# Tuning the ionisation energy of ZrHf3Se8 (single layer) by biaxial strain in its plane

Which biaxial strain in its plane gives ZrHf3Se8 (single layer) an ionisation energy of 5.475 eV, within 0.010 eV? Runs with RPBE+SOC in GPAW 26.7.0 settle it. Before the property calculations, each structure was relaxed with PBE. Only 0, +0.75, +1.5 and +2.25 % are available as settings for the runs.

The first run, at +0.75 %, gives 5.401 eV. The value falls short of the target. To find the direction, a second run is made at +1.5 %. It gives 5.470 eV. That meets the target 5.475 eV within the tolerance. Search complete after two runs.